A screen of crystals of space group Pnma by band gap

To find a crystal with a band gap of 3.898 eV, within 0.200 eV, candidates from a set of 10 crystals of space group Pnma are calculated one by one. The calculations use HSE06@PBE in GPAW 26.7.0. All crystal structures in this set come from an earlier relaxation with PBEsol. Each candidate's mean atomic mass was available from the start and is listed below.

| candidate | mean atomic mass (u) |
|---|---|
| SrZnO2 | 46.2 |
| ZrO2 | 41.1 |
| SrZrO3 | 45.4 |
| SrCaSi | 51.9 |
| CdSeO3 | 47.9 |
| CaF2 | 26.0 |
| SrCaSn | 82.1 |
| SrSi2 | 47.9 |
| BaH2 | 46.4 |
| BiSeCl | 107.8 |

Within crystals of space group Pnma, previous results show an opposite trend between the two properties: as the mean atomic mass increases, the band gap mostly decreases. The next candidate is chosen with this in mind. First, SrSi2 is calculated. Its band gap is 0.987 eV. To bring the result up, the search picks a crystal with a lower mean atomic mass: ZrO2 (41.1 u). It gives 6.234 eV. Drawing a straight line through the last two points gives a mean atomic mass of roughly 44.1 u for the target, and the nearest remaining candidate, SrZrO3 (45.4 u), yields 5.709 eV. The last result is too high, so a crystal with a higher mean atomic mass is next: BaH2, whose mean atomic mass is 46.4 u. It gives 3.646 eV. That is below the target. The next candidate therefore has a lower mean atomic mass: SrZnO2, at 46.2 u, which gives 3.969 eV. This crystal meets the target of 3.898 eV, which ends the search.